At what pressure does the density of Lu4PdGe8 (Pmm2) reach 9.309 g/cm³, to within 0.040 g/cm³? In this example we answer that question with PBEsol calculations in GPAW. We are limited to a fixed set of settings here, namely 0, 2.5, 5 and 10 GPa, so no other values can be chosen.

At 5 GPa, the first run comes out at 9.790 g/cm³.

At the moment the value is too high. It helps to recall that pressure raises the density. Following this, we choose 2.5 GPa, and the result is 9.560 g/cm³.

If we draw a straight line through the last two results, it meets the target at roughly -0.2 GPa. We therefore run at 0 GPa, the closest available setting, and get 9.309 g/cm³.

The result is close enough to the target value of 9.309 g/cm³, so no further runs are needed.